At which biaxial strain in the (0001) plane does the density of TiSnSe4 (P-3m1) reach 5.671 g/cm³? A deviation of 0.006 g/cm³ is allowed. The runs use PBE+D3(BJ) in VASP. The settings at which a calculation may be performed are restricted to 0, +0.5, +1 and +1.5 %.

The first result is 5.756 g/cm³. It comes from the run at 0 %. So far the result was too high. It is known that stretching a crystal usually lowers its density. That pointed to +0.5 % as the next setting. The run gave 5.724 g/cm³.

A linear estimate puts the target near +1.33 %. The nearest setting available is +1.5 %. There the result is 5.659 g/cm³. Now the target is enclosed by the runs at +0.5 % and +1.5 %. The next setting, +1 %, sits between them. It gives 5.691 g/cm³. Between +1 % and +1.5 % there is no other setting. The target, 5.671 g/cm³, falls between their results. Neither is close enough. The best result is 5.659 g/cm³, from +1.5 %. Interpolating linearly gives an estimate of about +1.31 %.